The question is at which thickness of a film with (10-10) faces the minimum direct gap of CdTe (wurtzite) reaches 1.7 eV, within 0.1 eV. Calculations with PBE in VASP answer it. Calculations are available only at 4, 8.1, 12.1 and 16.2 Å.

The first run, at 12.1 Å, gives 1.2 eV. This is too low, and a single run does not show which way to go, so a second run is made at 8.1 Å. It gives 1.4 eV. Continuing in the same direction, the run at 4 Å gives 1.7 eV. The search thus ends after three runs, the target of 1.7 eV being met within the tolerance.

The table below summarizes every run, arranged in the sequence in which it was performed.

```
thickness (Å)	minimum direct gap (eV)
12.1	1.2
8.1	1.4
4	1.7
```